### Selection of a crystal from crystals of space group Pm that contain selenium by its maximum zone-centre phonon frequency without LO shift

Among 13 crystals of space group Pm that contain selenium, one with a maximum zone-centre phonon frequency without LO shift of 166 cm⁻¹ is sought. The tolerance is 10 cm⁻¹. Calculations use PET-OMat-S+D3(BJ) in UPET 0.3.1 and cover one candidate per run.

The volume per atom of each candidate is known from earlier calculations. The values are listed below.

\begin{tabular}{lr}
\hline
candidate & volume per atom (Å³) \\
\hline
Mg3HgSeS3 & 23.9 \\
Mo2TeSe2S & 20.3 \\
ZrSnSe2S2 & 23.9 \\
W4Te3Se5 & 21.9 \\
Bi3SbTe5Se & 32.4 \\
ScSb3Te5Se & 30.3 \\
BiSbTe2Se & 31.1 \\
ZnCdCu4Si2Se8 & 21.5 \\
Mo4Te3SeS4 & 20.7 \\
ZrSn3Se5S3 & 24.4 \\
Zn4TeSe2S & 23.1 \\
PtSnSe2S2 & 21.1 \\
Zn3HgSe4 & 24.3 \\
\hline
\end{tabular}

The choice of candidates relies on earlier results for crystals of space group Pm that contain selenium. There, the maximum zone-centre phonon frequency without LO shift mostly falls as the volume per atom rises. Those with a larger volume per atom mostly have a lower maximum zone-centre phonon frequency without LO shift.

First, ScSb3Te5Se is tried. Its maximum zone-centre phonon frequency without LO shift is 225 cm⁻¹.

The last result is too high. A crystal with a larger volume per atom is next. This is Bi3SbTe5Se, with a volume per atom of 32.4 Å³. It gives 157 cm⁻¹.

This crystal is the one sought. The search ends after two runs.